For SiGe7 (Pmm2), the biaxial strain in the (100) plane is varied until the calculated density equals 4.67 g/cm³ within 0.01 g/cm³. All runs use PBE in GPAW. Calculations are available only at the following settings: -1, 0, +1 and +2 %.

The first run, at 0 %, gives 4.74 g/cm³. At this stage the result is too high. It is known that stretching a crystal usually lowers its density. The search therefore moves to +1 %, where the value is 4.67 g/cm³. This satisfies the tolerance, and the search is concluded.